Finding the biaxial strain in its plane that gives WMoTe2S2 (single layer) a chosen film height

Here we search for the biaxial strain in its plane that brings the film height of WMoTe2S2 (single layer) to 3.367 Å, to within 0.005 Å. Each trial is a calculation with PBE in VASP. Only 0, +1.2, +2.4 and +4.8 % are available as settings for the runs, and any answer must be chosen from among them.

A first run at +1.2 % gives us 3.443 Å. So far the result is too high. With only one point we do not know which way the setting should move, so a second run at 0 % follows, giving 3.466 Å. From a linear estimate based on the latest two runs, the target should be reached at about +5.2 %. We choose +4.8 % as the nearest setting and obtain 3.366 Å. This is close enough to 3.367 Å to count as a match, so no further runs are needed. In total we made three runs.